## Finding a target elastic constant C12 within crystals of space group I-4m2 that contain lead

Among 9 crystals of space group I-4m2 that contain lead, we look for an elastic constant C12 of 34 GPa, allowing a tolerance of 1 GPa. The elastic constant C12 is computed with MACE-MPA-0 in MACE, one candidate at a time. The formation energy of each candidate is known from earlier calculations and is listed in the following table.

```
candidate  formation energy (eV/atom)
ScPbSe2I                       -1.008
Zn4PbS5                        -0.681
Si4Pb                           0.243
Si2Ge3Pb                        0.156
Si9Pb                           0.129
Ge3SnPb2                        0.180
Ge4Pb                           0.142
Ge5Sn2Pb3                       0.166
HfSi2PbO8                      -2.597
```

The choice of the next candidate follows a tendency seen in earlier results for crystals of space group I-4m2 that contain lead, where a higher formation energy mostly goes with a lower elastic constant C12.

A first calculation for Ge3SnPb2 yields 18 GPa. Because this is too low, the search moves to Zn4PbS5, a crystal with a lower formation energy of -0.681 eV/atom. Its result is 25 GPa. With the result below the target, we continue with ScPbSe2I, whose formation energy is lower at -1.008 eV/atom. It gives 34 GPa. With this result, the crystal sought has been found, after three runs in total.